# Searching crystals of space group R3m that contain phosphorus for a given formation energy

Let's find a crystal among 13 crystals of space group R3m that contain phosphorus whose formation energy is −0.06 eV/atom, within 0.01 eV/atom. We run CP2K 2026.2 with LDA on one candidate at a time. The mean atomic mass is known for each crystal on the list:

```
candidate    mean atomic mass (u)
Ga3InP4                     55.99
Al2Ga3AsP4                  46.20
Ga7AsP6                     53.49
AlGaAsP                     50.65
In4BiSbP2                  106.50
Al2Ga5Sb4P3                 70.18
Al2SbP                      51.67
Al2In2As3P                  67.42
B5P3N2                      17.50
AlBP2                       24.93
Ga5AsP3N                    53.05
Ga4SbAs2P                   72.68
In4SbAs2P                   95.23
```

Earlier results give a useful rule for crystals of space group R3m that contain phosphorus: where the mean atomic mass is higher, the formation energy is mostly higher as well. We let this guide the choice. Our first choice is Al2Ga5Sb4P3, and we get −0.23 eV/atom. As the result falls short of the target, In4BiSbP2, with a higher mean atomic mass of 106.50 u, is calculated next and gives −0.06 eV/atom. That matches the target of −0.06 eV/atom, and we can stop after two runs.